**Selection by minimum direct gap within a set of crystals of two elements**

Which of the 11 crystals of two elements has a minimum direct gap of 6.050 eV, within 0.200 eV? To answer this, candidates were calculated one after another with optB88-vdW in VASP. Prior calculations have established the volume per atom of all the candidates, and we summarise them as follows.

| candidate | structure | volume per atom (Å³) |
|---|---|---|
| Ga2O3 | C2/m | 10.8 |
| HgTe | P3_221 | 32.2 |
| ThTe2 | Pnma | 32.0 |
| InP | zinc blende | 26.4 |
| SnO2 | rutile | 12.5 |
| Se2C | Cmce | 28.4 |
| CO2 | Cmce | 13.6 |
| GaN | P-6m2 | 13.8 |
| GeC | wurtzite | 12.5 |
| MoS2 | P6_3/mmc | 18.3 |
| Al2O3 | R-3c | 8.7 |

Earlier data for crystals of two elements suggest that the volume per atom and the minimum direct gap vary in opposite directions: where the volume per atom is larger, the minimum direct gap is mostly smaller. The choice of candidates followed this pattern.

The initial candidate was Ga2O3, whose minimum direct gap came out at 2.122 eV. With the result below the target, the search moved to Al2O3, whose volume per atom is smaller at 8.7 Å³, and obtained 6.132 eV. This crystal thus satisfies the target of 6.050 eV and concludes the search.